At what biaxial strain in its plane does the mean nearest-neighbour distance of CrGeTe3 (single layer) reach 2.631 Å, within 0.002 Å? We answer this with PBE calculations in VASP. Runs are limited to 0, +1.2, +2.4 and +3.6 %, and no intermediate settings are available.

The first run, at 0 %, gives 2.615 Å. So far the value is too low. It is known that stretching a crystal usually moves its atoms apart. The search therefore moves to +1.2 %, which gives 2.626 Å. The direction was correct, but the step was not large enough, so a run at +2.4 % follows. It yields 2.637 Å. The target of 2.631 Å falls between the results obtained for +1.2 % and +2.4 %, two adjacent settings, and both miss it by more than the tolerance. The search therefore ends with +1.2 % as the closest setting, at 2.626 Å. A straight line through the two results reaches the target near +1.7 %.